For Al2CuRh (P4mm), we look for the biaxial strain in the (001) plane at which the strain normal to the plane equals -0.7 % within a tolerance of 0.2 %. The answer is found by running PET-MAD-S 1.6 calculations in UPET at several settings. Calculations in this data set can be run only at -2, -1, +1 and +2 %, and no intermediate settings are available.

The first run, at +2 %, gives -1.5 %. The value so far was too low, and since a crystal that is stretched in a plane usually gets thinner across it, the search moved to +1 %, which gave -0.8 %. This is within the tolerance of the target, so the search ended here after two runs.